**Search over pressure for the wanted density of YNbO4 (Cmmm)**

The question for YNbO4 (Cmmm) is at which pressure its density reaches 5.34 g/cm³, within 0.02 g/cm³. We are answering it with LAK calculations in VASP. The available settings are 0, 3, 6 and 12 GPa, and nothing in between can be run.

At 3 GPa, the starting point, the result is 5.11 g/cm³.
Our current value is too low, and pressure raises the density. That tells us which side to search, so the next setting was 6 GPa, giving 5.19 g/cm³.
Drawing a straight line through the last two results puts the target near 11.6 GPa. We ran the closest available setting, 12 GPa, and got 5.33 g/cm³.
This meets the target of 5.34 g/cm³ within the tolerance, and the search is finished.